We looked for a crystal among 14 crystals that contain magnesium whose effective electron mass is 0.143 mₑ, within 0.010 mₑ, calculating one candidate at a time using WC in FLEUR. The geometries used here come from an earlier relaxation with PBE, not with the method that produced the tabulated values. Previous calculations already provide the band gap for all candidates. They are collected in the table.

| candidate | band gap (eV) |
|---|---|
| MgZnF4 (Cmmm) | 4.8 |
| MgZnO2 (R-3m) | 2.3 |
| MgO (rock salt) | 4.4 |
| MgGa4CdO8 (F-43m) | 2.1 |
| MgAgF3 (cubic perovskite) | 1.9 |
| RbMgF3 (cubic perovskite) | 6.8 |
| MgTe (zinc blende) | 2.2 |
| MgZnO2 (P3m1) | 1.6 |
| MgZnO2 (P-4m2) | 1.8 |
| Mg2TiSiO6 (R3) | 3.4 |
| Mg3SO2 (P-3m1) | 0.4 |
| Mg3ZnO4 (Cmmm) | 3.1 |
| Mg2AsI (R3m) | 0.6 |
| BaMg2AsP (P4mm) | 1.1 |

Earlier data on crystals that contain magnesium point the way here. Those with a larger band gap mostly show a larger effective electron mass.

1. First in line is MgAgF3. Its effective electron mass is 0.439 mₑ.
2. Since the value is too high, the next candidate should have a smaller band gap. That is Mg2AsI, at 0.6 eV, and it yields 0.146 mₑ.

The search is finished: this is the crystal that was sought, found after two runs.